**Searching crystals that contain lithium for a target elastic constant C11**

Goal: an elastic constant C11 of 67 GPa, within 6 GPa, among 16 crystals that contain lithium. Candidates are calculated singly with SevenNet-l3i5 in SevenNet. Previous calculations supply the formation energy for all candidates. They are collected in the following table.

```json
[
  {"candidate": "LiPbBr3", "structure": "cubic perovskite", "formation energy (eV/atom)": -0.9273},
  {"candidate": "Sr3LiSbO6", "structure": "R-3c", "formation energy (eV/atom)": -2.4025},
  {"candidate": "Li2VSe2", "structure": "P-4m2", "formation energy (eV/atom)": -0.8405},
  {"candidate": "LiTlAg2", "structure": "I4/mmm", "formation energy (eV/atom)": -0.1187},
  {"candidate": "Sr3LiNbO6", "structure": "R-3c", "formation energy (eV/atom)": -2.7235},
  {"candidate": "K2LiOs2O6", "structure": "R-3", "formation energy (eV/atom)": -1.2621},
  {"candidate": "LiPd2Ge", "structure": "Heusler", "formation energy (eV/atom)": -0.6165},
  {"candidate": "Li5Br4Cl", "structure": "I4/mmm", "formation energy (eV/atom)": -1.6562},
  {"candidate": "LiAg2Bi", "structure": "Heusler", "formation energy (eV/atom)": -0.1588},
  {"candidate": "LiBiO2", "structure": "R-3m", "formation energy (eV/atom)": -1.3292},
  {"candidate": "LiPtSi", "structure": "half-Heusler", "formation energy (eV/atom)": -0.5896},
  {"candidate": "LiAlFe4Se8", "structure": "F-43m", "formation energy (eV/atom)": -0.3951},
  {"candidate": "LiSiBSe4", "structure": "I-4", "formation energy (eV/atom)": -0.5172},
  {"candidate": "KLiTa2O6", "structure": "R3", "formation energy (eV/atom)": -2.6402},
  {"candidate": "LiAg2AsO4", "structure": "I-42m", "formation energy (eV/atom)": -0.9822},
  {"candidate": "LiNbO3", "structure": "R-3c", "formation energy (eV/atom)": -2.4479}
]
```

Earlier results for crystals that contain lithium show that those with a higher formation energy mostly have a lower elastic constant C11. This guides the choice of the next candidate. First comes LiPtSi, whose elastic constant C11 is 120 GPa. Too high, so we move to a higher formation energy. For LiTlAg2, with -0.1187 eV/atom, the result is 63 GPa. This is the crystal sought. It was found after two runs.